The aim was to find which of 11 sheets that contain selenium had a minimum direct gap of 1.54 eV, within 0.03 eV. The minimum direct gap was calculated for one candidate at a time with r2SCAN+D3(BJ)-ATM in the unnamed plane-wave code.

For reference, the candidates' mean nearest-neighbour distances from earlier calculations were as follows.

\begin{tabular}{lrr}
\hline
candidate & form & mean nearest-neighbour distance (Å) \\
\hline
Ga2TeSe & 2 layers & 2.4975 \\
W2SeS3 & single layer & 2.4236 \\
MoSeS & 3 layers & 2.4410 \\
InSe & single layer & 2.6446 \\
HfTeSe & single layer & 2.7425 \\
BiSbTe2Se & single layer & 2.9741 \\
ScSbTe2Se & single layer & 2.8476 \\
WSeS & 2 layers & 2.4470 \\
Bi2Sb2Te3Se3 & single layer & 2.9033 \\
Sn2SeS3 & 3 layers & 2.5928 \\
Sn4Se7S & 2 layers & 2.6744 \\
\hline
\end{tabular}

Earlier results for sheets that contain selenium showed that those with a larger mean nearest-neighbour distance mostly had a smaller minimum direct gap. This trend guided the choice of candidates.

The search began with Sn4Se7S, which gave 1.11 eV.

Below target, so the search moved to a smaller mean nearest-neighbour distance: W2SeS3 (2.4236 Å) gave 1.89 eV.

The last two results, joined by a straight line, pointed to a mean nearest-neighbour distance of about 2.5361 Å. Among the remaining crystals, Ga2TeSe was closest at 2.4975 Å, giving 1.37 eV.

A straight line through the last two results put the target at a mean nearest-neighbour distance of about 2.4733 Å. Of the remaining candidates, WSeS came nearest (2.4470 Å) and gave 1.78 eV.

After four runs, no crystal was found. The results and the search rule placed the mean nearest-neighbour distance of the wanted crystal between 2.4470 Å and 2.4975 Å, and none of the remaining candidates lay in that interval. The nearest value came from Ga2TeSe, with 1.37 eV.